Which of 11 crystals that contain tungsten has a density of 5.0 g/cm³, to within 0.3 g/cm³? To answer this, candidates are calculated one after another with MACE-MPA-0 in MACE 0.3.16.

For all candidates, the mean atomic mass is available in advance, as shown below.

```
candidate  structure  mean atomic mass (u)
NbW2C3         P-3m1                  82.8
WMoGe2         P-3m1                 106.3
AlW3            R-3m                 144.6
HfWB2           Amm2                  96.0
HfTiWO6         Imm2                  56.2
TaNbRu3W        P4mm                 126.8
RuW             Amm2                 142.5
WSeO6           P4mm                  44.9
CuW3           Fm-3m                 153.8
Nb6W            Fmmm                 105.9
TiWC             R3m                  81.2
```

The choice of candidates is guided by earlier results for crystals that contain tungsten, in which a higher mean atomic mass mostly accompanies a higher density.

1. The first candidate is Nb6W, with a calculated density of 9.8 g/cm³.
2. The value is above the target. A lower mean atomic mass is therefore sought, and HfTiWO6 (56.2 u) is calculated next, giving 9.0 g/cm³.
3. As the result exceeds the target, the next candidate should have a lower mean atomic mass. WSeO6, at 44.9 u, is chosen and yields 5.1 g/cm³.

It is thus the crystal that was sought, and the search ends here.